Screening films that contain oxygen for a chosen ionisation energy

Which of 14 films that contain oxygen reaches an ionisation energy of 6.8 eV, within 0.1 eV? Each candidate is calculated in turn with r2SCAN in VASP 6.6.1.

Earlier calculations give the mean nearest-neighbour distance of each candidate, as listed in the table below.

| candidate | crystal structure | film | mean nearest-neighbour distance (Å) |
|---|---|---|---|
| HfMoO5(010) | Cm | 7.7 Å | 1.853 |
| CaWO4(101) | I4_1/a | 9.5 Å | 1.885 |
| HfMoN2O2(110) | C2/m | 11.2 Å | 1.863 |
| LiGaO2(010) | Pna2_1 | 9.6 Å | 1.840 |
| Al4GeO8(001) | C2/m | 15.2 Å | 1.783 |
| Sr2MgWO6(100) | I4/m | 5.5 Å | 1.953 |
| SiO2(001) | P4_12_12 | 8.9 Å | 1.583 |
| Al2Ge2O7(001) | C2/c | 9.1 Å | 1.742 |
| NaNO2(110) | Imm2 | 12.1 Å | 1.548 |
| K2Zn6O7(100) | P4_2/mnm | 10.8 Å | 2.015 |
| Zn2AgBO4(100) | I-42m | 11.8 Å | 1.705 |
| LaCuO2(11-20) | R-3m | 7.6 Å | 1.921 |
| ScAsO4(110) | I4_1/amd | 7.1 Å | 1.771 |
| Sr2HfSnO6(100) | I4/m | 8.5 Å | 2.106 |

Earlier results for films that contain oxygen show that those with a larger mean nearest-neighbour distance mostly have a lower ionisation energy. The choice of candidate follows this rule. The calculation for HfMoN2O2(110), taken first, yields 6.2 eV. The result is too low, which points to a smaller mean nearest-neighbour distance. The next candidate is therefore Al4GeO8(001), with a mean nearest-neighbour distance of 1.783 Å, and it gives 6.9 eV. With this value inside the tolerance, the search is complete after two runs.